At which biaxial strain in the (0001) plane does the strain normal to the plane of AlN (wurtzite) reach 1.6 %, within 0.2 %? Calculations with MEAM in LAMMPS answer this. The possible settings are -2, -1, +1 and +2 %. Values between them were not calculated.

A first calculation at +1 % yields -1.0 %.

So far the value was too low. The search moved to -2 % because a crystal that is stretched in a plane usually gets thinner across it. This run gave 1.9 %.

The runs at -2 % and +1 % enclose the target. The next run, at -1 %, gives 1.0 %.

Between the neighbouring settings -2 % and -1 %, the result crosses the target of 1.6 %. Both results remain outside the tolerance. Of the two, -2 % comes closest, with 1.9 %. By a straight line, the target would be reached at about -1.7 %.